## Searching crystals that contain silicon for a wanted transverse speed of sound

The task is to find, among 10 crystals that contain silicon, a crystal with a transverse speed of sound of 3.24 km/s give or take 0.05 km/s. We work through the candidates one by one, using PET-OMat-S in UPET. From earlier calculations, we already know the volume per atom of each candidate. The table below lists these values.

```
candidate           volume per atom (Å³)
Ti2Ta2Si3Ge (Pmm2)                 15.86
SiSn (rock salt)                   22.67
Ni7RuSi8 (Cm)                      12.38
CoRuSi4 (P4/mmm)                   14.07
PdPtSi2 (Pmn2_1)                   15.21
ZrHf2NiSi4 (Pm)                    16.30
TiNbSiC (R3m)                      13.72
MgSiAs2 (P3m1)                     24.70
Si2Ge3Sn3 (Fmm2)                   27.35
TiCo6Si5Ge (P-6m2)                 11.95
```

For crystals that contain silicon, earlier results point to an opposite trend: a larger volume per atom mostly means a lower transverse speed of sound. That trend guides our choice.

The search opens with PdPtSi2, whose calculated transverse speed of sound is 2.58 km/s. Too low. The next candidate should have a smaller volume per atom, so we pick TiCo6Si5Ge, with 11.95 Å³, and get 4.38 km/s. A linear estimate from the last two results suggests a volume per atom of roughly 14.01 Å³. CoRuSi4, with 14.07 Å³, is the nearest candidate left, and its result is 2.90 km/s. Joining the last two results with a straight line points to a volume per atom of about 13.58 Å³. Among the remaining crystals, TiNbSiC is closest with 13.72 Å³. It yields 2.95 km/s. We are too low, which points to a crystal with a smaller volume per atom. With 12.38 Å³, Ni7RuSi8 fits, and it gives 3.36 km/s. Here the search stops. If we follow the rule that guided it and take the results so far into account, the wanted crystal should have a volume per atom no lower than 12.38 Å³ and no higher than 13.72 Å³. No untried candidate lies in that interval. Our closest result was for Ni7RuSi8, which gave 3.36 km/s.